Searching among crystals of the CsCl type for a wanted volume per atom

Out of 8 crystals of the CsCl type, we look for a crystal whose volume per atom comes to 17.9 Å³, allowing 0.4 Å³. Its volume per atom is computed candidate by candidate with revPBE+D3(BJ) in the unnamed plane-wave code. The following table gives the known mean atomic mass of each candidate.

<table>
<tr><th>candidate</th><th>mean atomic mass (u)</th></tr>
<tr><td>HfPd</td><td>142.46</td></tr>
<tr><td>AlNi</td><td>42.84</td></tr>
<tr><td>LiO</td><td>11.47</td></tr>
<tr><td>TiNi</td><td>53.28</td></tr>
<tr><td>NaCl</td><td>29.22</td></tr>
<tr><td>PbTe</td><td>167.40</td></tr>
<tr><td>TiCo</td><td>53.40</td></tr>
<tr><td>AlRu</td><td>64.03</td></tr>
</table>

Earlier results for crystals of the CsCl type show that those with a higher mean atomic mass mostly have a larger volume per atom as well. This trend guides the choice of which candidate to try next.

1. Our first calculation is for PbTe, and it returns a volume per atom of 30.0 Å³.
2. That result is too high, so a crystal with a lower mean atomic mass comes next: TiCo, whose mean atomic mass is 53.40 u. It gives 12.5 Å³.
3. Because the last value is too low, the next candidate should have a higher mean atomic mass. AlRu, at 64.03 u, is chosen and yields 12.9 Å³.
4. That result is too low, so a crystal with a higher mean atomic mass comes next: HfPd, whose mean atomic mass is 142.46 u. It gives 17.7 Å³.

This crystal is therefore the one the search was looking for.